We look for the biaxial strain in the (001) plane at which AgI (P4/nmm) has a minimum optical phonon frequency of 44 cm⁻¹. A result within 1 cm⁻¹ of this counts as a match. All runs use PBE+D3(BJ) in GPAW. We cannot choose any setting we like here. The only ones we can run are -1.5, 0, +1.5 and +3 %.

As a starting point we choose 0 %, and the calculation gives 36 cm⁻¹. So far the value is too low. To learn which way to move, we need a second point, and we take it at +1.5 %. The result is 28 cm⁻¹.

A linear estimate from the last two runs puts the target at about -1.5 %. The nearest setting we can use is -1.5 %, which gives 44 cm⁻¹. The result at -1.5 % is 44 cm⁻¹, and this is close enough to 44 cm⁻¹. In total we needed three runs.